### Search over biaxial strain in the (001) plane for a target band gap of Si3GeO8 (C2)

For Si3GeO8 (C2), the question was at which biaxial strain in the (001) plane its band gap would equal 5.443 eV, within 0.005 eV. It was answered with SCAN calculations run in VASP 6.6.1. Only -2.4, -1.2, 0, +1.2 and +2.4 % were available as settings for the runs.

The first run, at +1.2 %, gave 5.393 eV. Since the result was too low and a single run did not show the direction, +2.4 % was tried next. The value there was 5.358 eV. A straight line through the last two runs reached the target at about -0.5 %. The nearest available setting was 0 %, which gave 5.421 eV. A linear estimate from the last two runs put the target at about -0.8 %, so the next run was at -1.2 %, the closest setting available. It gave 5.445 eV. This met the target within the tolerance. In all, four runs were made.